Biaxial strain in the (001) plane needed for a target in-plane stress in Si3Ge2Sn (Imm2)

Task: find the biaxial strain in the (001) plane at which the in-plane stress of Si3Ge2Sn (Imm2) reaches -1.958 GPa, within 0.300 GPa. Calculations with r2SCAN in GPAW 26.7.0. Runs are available only at -2.4, -1.2, +1.2 and +2.4 %.

At -2.4 %: -3.751 GPa. Value so far is too low. Since more stretching needs more tensile stress, the next setting is -1.2 %, which gives -1.802 GPa.

The result is close enough to -1.958 GPa. Search ends. For reference: -1.958 GPa exactly at about -1.30 % (interpolated).